Among 9 crystals of space group R32 that contain oxygen, the aim is to find one whose mean nearest-neighbour distance is 1.97 Å, within 0.01 Å. Each candidate is calculated in turn with SevenNet-0+D3(BJ) using SevenNet 0.13.0. The mean atomic mass of each candidate is already known and is listed below:

| candidate | mean atomic mass (u) |
|---|---|
| LaAl2SbO6 | 41 |
| LaScAl2O6 | 33 |
| ZrAl2PbO6 | 45 |
| MgZrAl2O6 | 27 |
| CsLiBi2O6 | 65 |
| RbLiBi2O6 | 61 |
| KLiBi2O6 | 56 |
| NaLiBi2O6 | 54 |
| BaAl2SnO6 | 41 |

In earlier results for crystals of space group R32 that contain oxygen, mean atomic mass and mean nearest-neighbour distance have mostly risen together, a higher mean atomic mass going with a larger mean nearest-neighbour distance. This helps decide which candidate to try.

The calculation for NaLiBi2O6, the first candidate, gives 2.08 Å. Since the value is too high, the search turns to a lower mean atomic mass, choosing LaAl2SbO6 (41 u). It gives 2.00 Å. By a linear estimate from the last two results, the target lies near a mean atomic mass of 36 u. The closest remaining candidate is LaScAl2O6 (33 u), which gives 1.96 Å. With this result the target is met, and the search among the crystals is complete.